Required share of Na replaced by Li for a target volume per atom in NaScNCl (R3m)

We need the share of Na replaced by Li that brings the volume per atom of NaScNCl (R3m) to 15.482 Å³, within 0.090 Å³. Runs are made with PET-MAD-S 1.6 in UPET. The run grid is fixed at 0, 33.3, 66.7 and 100 %. Points between these settings cannot be run.

Start at 66.7 %. Result: 14.803 Å³. Too low, and one point cannot show the trend. Second run at 33.3 %: 15.485 Å³.

That meets the target. 33.3 % gives 15.485 Å³. The search took two runs. For reference, interpolation puts exactly 15.482 Å³ at about 33.4 %.